The task is to find, among 10 crystals that contain cadmium, one with a longitudinal speed of sound of 2.5 km/s to within 0.1 km/s. Candidates are calculated one by one with MACE-MPA-0 in MACE. For all candidates the mean atomic mass is available in advance:

\begin{tabular}{lr}
\hline
candidate & mean atomic mass (u) \\
\hline
CdPtPb (half-Heusler) & 172 \\
CdBiS2I (C2/m) & 102 \\
SrCaCd4Sb4 (C2/m) & 106 \\
Ca3Li3CdPb (R-3m) & 58 \\
Mg3CdO4 (P-4m2) & 31 \\
Ga4CdSnO8 (F-43m) & 46 \\
Zn2Cd4Se5S (P3m1) & 84 \\
CaCdO2 (P4/mmm) & 46 \\
ZnCdSi2O6 (R3) & 33 \\
SrCdAg4O4 (C2) & 70 \\
\hline
\end{tabular}

The choice is guided by earlier results for crystals that contain cadmium, in which a higher mean atomic mass is mostly accompanied by a lower longitudinal speed of sound.

CdBiS2I is taken first. Its longitudinal speed of sound is 2.7 km/s. With the result above the target, SrCaCd4Sb4 follows, having a mean atomic mass of 106 u, which is higher. Its result is 3.1 km/s. Contrary to the rule of thumb, SrCaCd4Sb4 lies further from the target, which shows that the mean atomic mass is not all that counts. With the result above the target, CdPtPb follows, having a mean atomic mass of 172 u, which is higher. Its result is 2.5 km/s. CdPtPb meets the target with 2.5 km/s, after three runs.